Here I looked for the biaxial strain in the (0001) plane that gives NbVN2 (P-6) a volume per atom of 9.28 Å³, allowing a deviation of 0.05 Å³. All runs used PBEsol in the unnamed code. Since the calculations can only be done at -3, -1.5, 0, +1.5 and +3 %, the question really comes down to which of these settings gets closest.

At 0 %, the starting point, the result is 9.55 Å³. The current result is too high, and stretching a crystal usually gives it more volume. Putting those two together, the next setting to try was −3 %. It gave 9.09 Å³. A linear estimate from the last two runs suggests −1.8 %. I ran the nearest available setting, −1.5 %, and got 9.31 Å³. Since this is within the tolerance, the search is finished, with three runs in total.